We determine the pressure at which ZrSnS4 (P2/m) has a mean nearest-neighbour distance of 2.5223 Å. The tolerance is 0.0005 Å. Calculations use LDA as implemented in CP2K 2026.2. Calculations are available only at 0, 0.5, 1, 1.5 and 2 GPa.

We begin with 0 GPa, which gives 2.5320 Å.

The current result is too high. It is known that pressure usually brings the atoms closer together. This points to 1 GPa, which yields 2.5265 Å.

The last step approached the target without reaching it. We push on to 2 GPa and obtain 2.5212 Å.

The values at 1 GPa and 2 GPa lie on either side of the target. A run at 1.5 GPa in between yields 2.5238 Å.

The target of 2.5223 Å lies between the results for 1.5 GPa and 2 GPa. These are neighbouring settings. Neither result lies within the tolerance. The closest is 2 GPa, with 2.5212 Å. Linear interpolation reaches the target at about 1.79 GPa.